The aim is to find which of 14 crystals that contain titanium has a longitudinal speed of sound of 6.2 km/s within 0.1 km/s. Calculations with PET-OMat-S in UPET 0.3.1 treat the candidates one after the other.

We list the known mean atomic mass of the candidates below.

<table>
<tr><th>candidate</th><th>mean atomic mass (u)</th></tr>
<tr><td>TiCo4Mo (Pmma)</td><td>63.3</td></tr>
<tr><td>Ti2PI (P-6m2)</td><td>63.4</td></tr>
<tr><td>Ti2TaVO8 (Pmmm)</td><td>38.0</td></tr>
<tr><td>ZrTiInC (P-6m2)</td><td>66.5</td></tr>
<tr><td>HfTi2N3 (C2/c)</td><td>52.7</td></tr>
<tr><td>Hf2TiMoC4 (C2/m)</td><td>68.6</td></tr>
<tr><td>Ti8Mn4Be3Os (Pm-3m)</td><td>51.2</td></tr>
<tr><td>TiBeCo2 (Heusler)</td><td>43.7</td></tr>
<tr><td>TiVMnRu (P4mm)</td><td>63.7</td></tr>
<tr><td>TiNb (Cmmm)</td><td>70.4</td></tr>
<tr><td>Zr2Ti3N5 (C2/m)</td><td>39.6</td></tr>
<tr><td>TiSi2 (Fddd)</td><td>34.7</td></tr>
<tr><td>Ti2AgPt (P4/mmm)</td><td>99.7</td></tr>
<tr><td>TiCrSb (P-62m)</td><td>73.9</td></tr>
</table>

The choice of candidates follows a trend seen in earlier results for crystals that contain titanium. In these, a higher mean atomic mass usually comes with a lower longitudinal speed of sound.

For TiNb, the first candidate, the calculation gives 4.9 km/s. This is too low, so we turn to a crystal with a lower mean atomic mass: HfTi2N3, with a mean atomic mass of 52.7 u, gives 7.2 km/s. A straight line through the last two results puts the target at a mean atomic mass of about 60.4 u. Of the remaining candidates, TiCo4Mo comes closest (63.3 u) and gives 6.2 km/s. This crystal is therefore the one we look for, and the search ends.